**Looking for a target substitution energy among rhenium-doped crystals**

Goal: among 8 rhenium-doped crystals, find one whose substitution energy is 2.4 eV, allowing 0.2 eV either way. We run r2SCAN+D3(BJ) in the unnamed plane-wave code for one candidate at a time.

For each candidate, the distance to the site's neighbours is already known from earlier calculations:

```
candidate,crystal structure,defect,mean distance to neighbours (Å)
GaP,zinc blende,"Re-doped, cell of 32 atoms",2.29
Cu2ZnSnSe4,I-42m,"Re-doped, cell of 40 atoms",2.38
Ge,diamond,"Re-doped, cell of 32 atoms",2.41
ZrO2,P4_2/nmc,"Re-doped, cell of 48 atoms",1.99
RuSi,P2_13,"Re-doped, cell of 32 atoms",2.69
Ta2O5,Cmmm,"Re-doped, cell of 28 atoms",1.95
SnS2,Fd-3m,"Re-doped, cell of 24 atoms",2.43
SiO2,P4_2/mnm,"Re-doped, cell of 48 atoms",1.94
```

In earlier results for rhenium-doped crystals, the crystals with a lower substitution energy were mostly the ones with a larger distance to the site's neighbours, so we use the distance to the site's neighbours to guide the search. Our first calculation is for Re-doped RuSi. The result is 0.9 eV. Since that falls short, we go for a smaller distance to the site's neighbours. Re-doped SnS2, with a distance to the site's neighbours of 2.43 Å, gives 0.7 eV. The result for Re-doped SnS2 moved away from the target, against the rule of thumb, so the distance to the site's neighbours is not all that counts here. We carry on with the search. To bring the value up, we choose a crystal with a smaller distance to the site's neighbours, namely Re-doped GaP (2.29 Å). The result is 2.4 eV. This crystal meets the target of 2.4 eV within the tolerance, and the search ends.